## Selecting a crystal by its density from among crystals of space group R3m that contain antimony

Which of the 9 crystals of space group R3m that contain antimony reaches a density of 5.370 g/cm³, within 0.060 g/cm³? The candidates are calculated in turn with PET-OMat-S, using UPET. The mean atomic mass is already known for each candidate and is listed below.

```json
[
  {"candidate": "Al5Sb2As2P", "mean atomic mass (u)": 56},
  {"candidate": "Ga2In2Sb3As", "mean atomic mass (u)": 101},
  {"candidate": "Al2GaBSbAs5", "mean atomic mass (u)": 63},
  {"candidate": "ZnAlSbTe", "mean atomic mass (u)": 85},
  {"candidate": "Ga4InSb3As2", "mean atomic mass (u)": 91},
  {"candidate": "Ga5SbAs4", "mean atomic mass (u)": 77},
  {"candidate": "Al5SbAs4", "mean atomic mass (u)": 56},
  {"candidate": "Ga4In3Sb7", "mean atomic mass (u)": 105},
  {"candidate": "In2Au3Sb5", "mean atomic mass (u)": 143}
]
```

For crystals of space group R3m that contain antimony, earlier results indicate that a higher mean atomic mass mostly goes with a higher density, and the choice of candidates is guided by this. For Al5SbAs4, taken first, the result is 3.724 g/cm³. Since the value lies below the target, Ga4InSb3As2 follows, with its higher mean atomic mass of 91 u. It yields 5.258 g/cm³. The last two results indicate, by a linear estimate, a mean atomic mass of roughly 94 u. Among those left, Ga2In2Sb3As with 101 u is nearest, and its result is 5.325 g/cm³. With this value the target of 5.370 g/cm³ is met within the tolerance, and this crystal is taken as the one sought.